Search among films with (11-20) faces that contain silicon for a target work function

Among 13 films with (11-20) faces that contain silicon, the one with a work function of 4.10 eV, within 0.06 eV, is sought. The work function is calculated with PBE in GPAW for one candidate at a time. The following table lists the mean nearest-neighbour distance of every candidate, as known from earlier calculations.

| candidate | crystal structure | film | mean nearest-neighbour distance (Å) |
|---|---|---|---|
| ZrSiC2(11-20) | R3m | 5.0 Å | 1.9401 |
| CaAlSi(11-20) | – | 10 Å, Ca at the surface | 2.6956 |
| SiC2(11-20) | P3m1 | 4.4 Å | 1.6457 |
| ZnSiAsP(11-20) | R3m | 9.7 Å | 2.3314 |
| YGaSi(11-20) | – | 8 Å, Si at the surface | 2.6785 |
| TaNbSi(11-20) | – | 8 Å, Si at the surface | 2.5079 |
| SrCaSi4(11-20) | – | 8 Å, Sr at the surface | 2.6507 |
| Si3Ge4C(11-20) | P3m1 | 5.7 Å | 2.2357 |
| Ta5Nb5Si3Ge2(11-20) | – | 8 Å, Ge at the surface | 2.5141 |
| ZrBeSi(11-20) | P6_3/mmc | 9.3 Å | 2.3678 |
| BaCaSi4(11-20) | – | 8 Å, Ba at the surface | 2.6281 |
| Ca3Mg2Al5Si5(11-20) | – | 10 Å, Mg at the surface | 2.6649 |
| SiGe4C3(11-20) | P3m1 | 6.7 Å | 1.9429 |

The choice of candidates is guided by earlier results for films with (11-20) faces that contain silicon, in which a larger mean nearest-neighbour distance mostly goes with a smaller work function. The calculation of Ca3Mg2Al5Si5(11-20) is carried out first and gives 4.47 eV. The last result exceeds the target. A candidate with a larger mean nearest-neighbour distance is therefore calculated: CaAlSi(11-20) (2.6956 Å), which yields 4.09 eV. The search ends here, since this crystal reaches the target of 4.10 eV within the tolerance after two runs.